### Formation energy of AlGa3In2As6 (Cm) as a function of share of As replaced by Sb

For AlGa3In2As6 (Cm), the question is which share of As replaced by Sb gives a formation energy of -0.3050 eV/atom within 0.0100 eV/atom. Each run is an r2SCAN calculation in VASP. The answer is limited to the computed settings, which are 0, 33.3, 50, 83.3 and 100 %.

A first calculation at 100 % yields -0.2188 eV/atom. Because the first run, at the end of the range, gave too high a value, all remaining candidates lie on one side. The next is 83.3 %, with a result of -0.2357 eV/atom.

The last two results, joined by a straight line, point to about 15 %. At 0 %, the nearest setting, the result is -0.4424 eV/atom. A linear estimate through the last two points gives about 55 %, so the next run is at 50 %. It yields -0.3052 eV/atom. This value is close enough to -0.3050 eV/atom, so no further runs are needed. Total: four runs.